# In-plane stress of Fe4Ge7Sn (Amm2) as a function of biaxial strain in the (100) plane

Task: find the biaxial strain in the (100) plane at which the in-plane stress of Fe4Ge7Sn (Amm2) reaches −3.68 GPa, within 0.30 GPa. Calculations with SevenNet-l3i5 in SevenNet. Runs are available only at -2, -1, +1 and +2 %.

At −1 %: −1.82 GPa.

The result is too high, and more stretching needs more tensile stress. That points to −2 %, which was run next and gives −3.66 GPa. That meets the tolerance. No further runs needed.